I looked for a crystal among 15 crystals that contain oxygen whose band gap is 1.906 eV, allowing 0.200 eV either way, using rVV10 in VASP on one candidate at a time. For reference, here is the mean nearest-neighbour distance of every candidate from earlier calculations.

| candidate | mean nearest-neighbour distance (Å) |
|---|---|
| SnSO4 (Pnma) | 1.6477 |
| Pt2SeSO2 (Pm) | 2.2786 |
| CdGe2SnO5 (P3m1) | 2.1415 |
| CdO (rock salt) | 2.3992 |
| Ti2SiGeO8 (I-4m2) | 1.7514 |
| NbSO (Pm) | 2.2064 |
| KGaO2 (R-3m) | 2.2303 |
| MoTeO6 (Pm) | 1.8495 |
| WMoO6 (Amm2) | 1.8244 |
| PtTeO (P3m1) | 2.4626 |
| H4CN2O (P2_1/c) | 1.1026 |
| H4CN2O (P-42_1m) | 1.0862 |
| SnO2 (rutile) | 2.0952 |
| AlGaIn2O6 (P-6m2) | 1.9912 |
| NiCuH4O4 (P-1) | 1.1897 |

The choice is guided by earlier results for crystals that contain oxygen, where a larger mean nearest-neighbour distance has mostly come with a smaller band gap.

1. For KGaO2, the first candidate, I get 2.784 eV.
2. Too high, so I move to a larger mean nearest-neighbour distance and pick PtTeO (2.4626 Å). The result is 0.000 eV.
3. Going by a straight line through the last two results, the target lies near a mean nearest-neighbour distance of 2.3036 Å. The closest remaining candidate is Pt2SeSO2, at 2.2786 Å, which gives 0.297 eV.

I made three runs in total and stop here. The mean nearest-neighbour distance of the wanted crystal should lie between 2.2303 Å and 2.2786 Å, according to the results and the guiding rule, yet no candidate left to try falls between those values. The closest I came was 2.784 eV, for KGaO2.